Control of the minimum direct gap of AlP (zinc blende) through the biaxial strain in the (001) plane

At what biaxial strain in the (001) plane does the minimum direct gap of AlP (zinc blende) come to 3.33 eV, within 0.02 eV? Calculations with PBE in Elk provide the answer. The structures used here had previously been relaxed with PBEsol. I could run the calculations only at the following settings: -1.2, 0, +1.2 and +2.4 %.

The first run, at 0 %, gave 3.27 eV.

The result lay below the target, and with only one run the direction was unclear. A run at -1.2 % gave 3.32 eV.

With this value inside the tolerance, I ended the search, having made two runs.